### Pressure and the bulk modulus of GaSb (zinc blende)

This section determines, by PBEsol calculations in Quantum ESPRESSO 7.5, the pressure for which the bulk modulus of GaSb (zinc blende) is 52.64 GPa, within 2.00 GPa. The admissible settings for a run are limited to 0, 2, 4, 6 and 8 GPa.

A first calculation at 8 GPa gives a value of 87.35 GPa. At the limit of the range the value obtained was higher than required. The search therefore moves inward to 4 GPa, for which the calculation gives 70.38 GPa. Drawing a straight line through the two latest results gives about −0.2 GPa for the target. The run is made at 0 GPa, the nearest available setting, and yields 51.59 GPa. As this is within the tolerance of the target value, no further runs were made. The search required three runs.